Fermi velocity of AlInBi2 (Pmmm) as a function of shear strain between [001] and [100]

The Fermi velocity of AlInBi2 (Pmmm) was to be brought to 9.651 ×10⁵ m/s, within 0.010 ×10⁵ m/s, by choice of the shear strain between [001] and [100]. The runs used PBE in SIESTA 5.4.2. No runs were possible between or beyond the listed settings, which were 0, +1.8, +3.6 and +5.4 %.

At 0 %, the first run gave 9.773 ×10⁵ m/s. With the first run already at the end of the available settings and its result too high, only one side was left to search. The run at +3.6 % followed and gave 9.649 ×10⁵ m/s.

The result fell within the tolerance, and no further runs were needed. By interpolation, 9.651 ×10⁵ m/s itself corresponded to about +3.54 %.